The target is a lattice parameter a of 2.878 Å for AlOs (CsCl type), within 0.006 Å. I varied the share of Os replaced by Ni and calculated each setting with vdW-DF-C09 in SIESTA 5.4.2. The runs are limited to 0, 25, 75 and 100 %.

I started at 25 %. That gives 2.982 Å.

That lies above the target. A second run at 75 % was needed to find the direction. It gives 2.919 Å.

The direction was right, the distance too short. The next run, at 100 %, gives 2.876 Å.

This is close enough to 2.878 Å. The search ends after three runs.